This entry searches 11 crystals that contain niobium for a formation energy of −1.5246 eV/atom within 0.0800 eV/atom. Each candidate is calculated in turn with PBEsol in VASP.

Earlier calculations give the mean nearest-neighbour distance of each candidate, listed below.

```
candidate	structure	mean nearest-neighbour distance (Å)
Ta2NbVO8	Pm	1.96
HfNb3C4	Pm-3m	2.24
TaNbIr6	P-6m2	2.72
NbTlO3	Pbcm	1.98
Li3NbO4	I-42m	1.90
Ta2NbP3	Amm2	2.52
Nb3CoS6	P6_322	2.33
Nb5Co4W	P4/mmm	2.64
TiNb5W2C4	Pm	2.14
Ta4NbN5	P-6m2	2.22
Hf2NbN3	Immm	2.21
```

Among crystals that contain niobium, a larger mean nearest-neighbour distance has mostly gone with a higher formation energy in earlier results. The choice of the next candidate relies on this, within crystals that contain niobium only. The search begins with Hf2NbN3, whose formation energy comes out at −1.7482 eV/atom. The result falls short of the target. Next is HfNb3C4, whose mean nearest-neighbour distance is larger at 2.24 Å, and it gives −0.7464 eV/atom. This is too high, so a crystal with a smaller mean nearest-neighbour distance is next: Ta4NbN5, with 2.22 Å. It gives −1.3640 eV/atom. No untried candidate has a mean nearest-neighbour distance between 2.21 Å and 2.22 Å, the interval indicated by the search rule and the results obtained. The search stopped after three runs. Closest value: −1.3640 eV/atom, for Ta4NbN5.